This search goes through 9 crystals of three elements to find a band gap of 1.59 eV, within 0.10 eV. We calculate the band gap with r2SCAN in GPAW for one crystal at a time. A relaxation with r2SCAN+D3(BJ) precedes these calculations and supplies the structures.

The following table shows the mean atomic mass, known in advance for every candidate.

| candidate | structure | mean atomic mass (u) |
|---|---|---|
| GeSnS4 | P3m1 | 53.26 |
| Al2TeSe | P-3m1 | 65.13 |
| In2TeSe | P-6m2 | 109.05 |
| ZnGe2H6 | P2_1/c | 24.08 |
| HfSn3Se8 | P-3m1 | 97.20 |
| TaSnS4 | P2/m | 71.32 |
| Al2SeS | P3m1 | 41.25 |
| MgTiO3 | P4mm | 24.03 |
| SiSnS4 | P3m1 | 45.84 |

Among crystals of three elements, a higher mean atomic mass mostly goes with a smaller band gap, as earlier results show. The search uses this to choose its candidates. Starting with TaSnS4, we find a band gap of 0.00 eV. Since the value is too low, we choose ZnGe2H6, with a lower mean atomic mass of 24.08 u. The calculation gives 2.84 eV. A linear estimate gives a mean atomic mass of about 44.87 u. SiSnS4 comes nearest among the remaining candidates, with 45.84 u, and its result is 1.19 eV. From a straight line through the last two results, the target corresponds to a mean atomic mass of about 40.56 u. Of the crystals left, Al2SeS (41.25 u) fits best and returns 1.57 eV. With this result, the search has found the crystal it needs.